Task: find the pressure at which the volume per atom of SiGe (P-6m2) reaches 21.27 Å³, within 0.02 Å³. Each run calculates the volume per atom with Tersoff in LAMMPS. Only the settings 0, 0.5, 1, 1.5 and 2 GPa are available for runs.

Run 1 at 1 GPa: 21.04 Å³. So far the value is too low. Given that pressure lowers the volume per atom, 0 GPa is run next and produces 21.28 Å³. This meets the target 21.27 Å³ within the tolerance. The search ends here, after two runs. Interpolation between the runs puts an exact 21.27 Å³ at about 0.042 GPa.